Finding a target band gap for Cu2Ag2SO (Cmm2) by varying the strain along [100] under uniaxial stress

At which strain along [100] under uniaxial stress does the band gap of Cu2Ag2SO (Cmm2) reach 0.56 eV, within 0.01 eV? We answer this with calculations using PBE in VASP. Runs are available at -3, -2, -1 and 0 % and at no other settings.

To begin, we try -1 %. The result is 0.59 eV.

That is too high. With one run we cannot yet tell which way to go, so we try -3 % next and get 0.52 eV.

The straight line through our last two points crosses the target near -1.9 %. Running at -2 %, the closest setting, gives 0.56 eV.

That result is close enough to 0.56 eV, and we can stop.